The question here is at which strain along [010] under uniaxial stress the uniaxial stress of Mg4ZnPd (C2/m) reaches 0.272 GPa, within 0.060 GPa. Calculations with PBE in SIESTA are used to answer it. Within this work, runs are possible at -1, -0.5, +0.5 and +1 % and at no other settings.

A first run is made at −0.5 % and gives −0.301 GPa. It is known that more stretching needs more tensile stress. With the present value too low, the next run therefore uses +1 %, which yields 0.544 GPa. According to a linear estimate from the last two runs, the target lies near +0.52 %. The closest available setting, +0.5 %, gives 0.246 GPa. Here the tolerance is met, and the search stops after three runs in total.